The aim is to find which of 12 films that contain tellurium has an electron affinity of 3.54 eV within 0.08 eV. Calculations with HSE06 in VASP treat the candidates one after the other. The crystal structures come from a prior relaxation with PBEsol. Earlier calculations give the following values of band gap for the candidates.

| candidate | crystal structure | film | band gap (eV) |
|---|---|---|---|
| MgZnHgTe3(11-20) | P3m1 | 9.0 Å | 2.19 |
| Hg2TeS(11-20) | P3m1 | 8.8 Å | 1.53 |
| Sb4Te5Se(010) | C2/m | 4.2 Å | 1.82 |
| PbTe(110) | rock salt | 11.5 Å | 0.52 |
| YInTeSe(11-20) | R3m | 6.3 Å | 1.69 |
| SrTe(110) | – | 9 Å, Sr at the surface | 2.47 |
| Cd3Te2Se(100) | I-4m2 | 9.0 Å | 2.14 |
| MgCdTeS(11-20) | R3m | 4.3 Å | 3.47 |
| ZnCd2Te3(11-20) | P3m1 | 4.5 Å | 2.89 |
| CdHgTeS(11-20) | P3m1 | 6.6 Å | 2.16 |
| TeO2(101) | P4_12_12 | 4.1 Å | 3.20 |
| BaTe(110) | rock salt | 9.8 Å | 2.25 |

The choice of candidates follows a trend seen in earlier results for films that contain tellurium. In these, a larger band gap usually comes with a smaller electron affinity.

For CdHgTeS(11-20), the first candidate, the calculation gives 3.90 eV. The result lies above the target, which points to ZnCd2Te3(11-20) with its larger band gap of 2.89 eV. It yields 2.96 eV. A straight line through the last two results puts the target at a band gap of about 2.44 eV. Of the remaining candidates, SrTe(110) comes closest (2.47 eV) and gives 2.25 eV. Contrary to the rule of thumb, SrTe(110) takes the value further from the target. The band gap evidently does not decide the outcome alone, and the search goes on. To bring the value up, we move to MgZnHgTe3(11-20), which has a smaller band gap (2.19 eV). Its result is 3.57 eV. The crystal thus meets the target of 3.54 eV, and no further candidate is needed.